## Density of Nb5MoN6 (Amm2) and the strain along [010] under uniaxial stress required for a given value

Which strain along [010] under uniaxial stress gives Nb5MoN6 (Amm2) a density of 8.491 g/cm³, to a tolerance of 0.009 g/cm³? Runs with PBE in Quantum ESPRESSO settle the question. Calculations are available at the following settings only: -2, -1, 0, +1 and +2 %.

The initial run is made at +2 % and gives 8.322 g/cm³.

It is known that stretching a crystal usually lowers its density. With the current value too low, the appropriate next setting is therefore +1 %, giving 8.365 g/cm³.

From the last two runs, a linear estimate puts the target at about -1.9 %. At -2 %, the nearest setting to this, the result is 8.495 g/cm³.

This falls within the tolerance of the target, so the search ends.